This example shows how to search for the biaxial strain in its plane that brings the electron affinity of GeSnSe2S2 (single layer) to 5.498 eV, within 0.020 eV. Each run is a PBEsol calculation in GPAW. Runs are possible at -2.4, -1.2, 0, +1.2 and +2.4 %, and at no other settings in between or beyond these.

Our first calculation is at -2.4 %. The result is 5.402 eV. Because the first run was already at an extreme setting and came out too low, only settings in the other direction remain. We therefore move to 0 %, which gives 5.568 eV. Fitting a straight line to the last two runs puts the target at about -1.0 %. Running at the nearest available setting, -1.2 %, we obtain 5.489 eV. That is close enough to the target of 5.498 eV, and we can stop.